Which of the crystals that contain silicon has the formation energy we want

Among 12 crystals that contain silicon, I searched for one with a formation energy of -0.35 eV/atom, within 0.07 eV/atom. The calculations used PBEsol in VASP 6.6.1, one candidate per run.

The volume per atom of every candidate is already known from earlier calculations. I have listed them below.

```
candidate   structure  volume per atom (Å³)
Si2SnPbO8        Imm2                  10.5
Ti3SiO8          P2/m                   9.7
Mg2HfSiAs4        I-4                  25.4
ZrHfV2Si4          Pm                  14.9
TiNbSiC           R3m                  13.3
SnSiO4             Cc                  16.6
SiTe2O6        P2_1/c                  13.6
ZrHf2TaSi4       Pmmm                  16.7
PdPt3Si4         Amm2                  14.2
W2Si3Ge            Pm                  13.8
Mg8Si3Sn        Pm-3m                  22.1
HfSiSe4      I4_1/amd                  24.0
```

Earlier results tell us something about crystals that contain silicon. When the volume per atom is larger, the formation energy is mostly higher too. I relied on that.

Si2SnPbO8 came first. Its formation energy is -1.91 eV/atom. The result is below the target. I moved to a crystal with a larger volume per atom, ZrHf2TaSi4 with 16.7 Å³. It comes out at -0.49 eV/atom. The value is too low. Next came HfSiSe4, with a larger volume per atom of 24.0 Å³. That gives -0.73 eV/atom. The rule of thumb doesn't hold for HfSiSe4. Its result moved away from the target, so volume per atom is not the whole story. Since the value is too low, a crystal with a larger volume per atom comes next. That is Mg2HfSiAs4, at 25.4 Å³, and it yields -0.32 eV/atom. This is the one. The search among the crystals stops here.